**Finding the share of Sn replaced by Ge that gives SiSn (zinc blende) the wanted volume per atom**

The goal is a volume per atom of 24.6 Å³ for SiSn (zinc blende), within 0.3 Å³. We change the share of Sn replaced by Ge and calculate the volume per atom with PET-OMAD-S, using UPET. Only the settings 0, 25, 50, 75 and 100 % can be used for the runs.

Run 1 is at 0 %. We get 26.9 Å³. The first setting was at the edge of the range. Its result is too high. The remaining settings all lie on one side of it. Next comes 25 %, which gives 25.4 Å³. From the last two runs, a straight line points to about 38 %. We use 50 %, the nearest available setting. The result is 24.0 Å³. The target 24.6 Å³ lies between the results for 25 % and 50 %. These two settings are neighbours. Neither result is within the tolerance. The closest is 50 %, with 24.0 Å³. A straight line between the two results reaches the target at about 39 %.